For ZnS (zinc blende), we look for the isotropic strain that brings the pressure to 1.2 GPa, to within 0.5 GPa, using PBEsol calculations in the unnamed code. For this, the options are -3, -2.5, -2, -1.5, -1, -0.5, +0.5, +1, +1.5, +2, +2.5 and +3 %, with nothing outside that list.

Run one is at −1 % and comes out at 2.5 GPa. +1 % comes next, because the value is too high and compressing the lattice raises the pressure. This run gives −2.2 GPa.

By a linear estimate from the last two points, the target sits at about −0.45 %. The run at −0.5 %, the closest available, gives 1.2 GPa. This is close enough to 1.2 GPa, and the search ends.

Below is a summary of all runs, in the same order in which they were carried out.

```
strain (%)  pressure (GPa)
−1                     2.5
1                     −2.2
−0.5                   1.2
```